The question for HfSiO4 (Cmmm) is at which biaxial strain in the (001) plane its minimum direct gap reaches 1.92 eV, within 0.01 eV. We answer it with PBE calculations in VASP. The settings available for runs are -1.2, 0, +1.2 and +2.4 %, and only those.

Our first run is at 0 %. It comes out at 1.83 eV. This falls short of the target, but from one run the direction is unclear. A run at -1.2 % gives 1.92 eV. Good enough: it is inside the tolerance band around 1.92 eV, so no further runs are needed.